Calculations with PBE+D3(BJ) in Quantum ESPRESSO are used to find, among 12 sheets that contain sulfur, one with a minimum direct gap of 1.510 eV within 0.040 eV. Each calculation treats a single candidate. For each candidate, the table below gives the mean nearest-neighbour distance obtained in previous calculations.

```
candidate	form	mean nearest-neighbour distance (Å)
GeS2	4 layers	2.2498
GaInSeS	turned 180°, Se over S	2.5126
GaInS2	parallel, S over Ga	2.4457
SiSeS	single layer	2.3739
BiSbS2I2	2 layers	2.7599
BeSiCS	parallel, S over Be	1.8902
Al2SeS	parallel, Se over a hollow	2.3838
Bi2Se2S	parallel, Se over Se	2.8726
Bi2S3	turned 180°, S over S	2.7753
In2S3	3 layers	2.5806
LaBiS2O	single layer	2.5127
Ga2SeS	parallel, S over Se	2.4097
```

The selection relies on a trend found earlier for sheets that contain sulfur: a larger mean nearest-neighbour distance mostly accompanies a smaller minimum direct gap.

Starting with In2S3, one obtains 0.852 eV.

The result falls short of the target. The next candidate is therefore SiSeS, whose mean nearest-neighbour distance is smaller at 2.3739 Å. Its result is 1.425 eV.

Being below the target, the result points to a crystal with a smaller mean nearest-neighbour distance. For GeS2, with 2.2498 Å, the calculation gives 1.374 eV.

The result for GeS2 moved away from the target, contrary to the rule of thumb, so the mean nearest-neighbour distance alone does not determine the outcome. The search continues. Since the value is too low, the search moves to a smaller mean nearest-neighbour distance and takes BeSiCS (1.8902 Å), which yields 1.513 eV.

This is the crystal that was looked for, and the search stops here.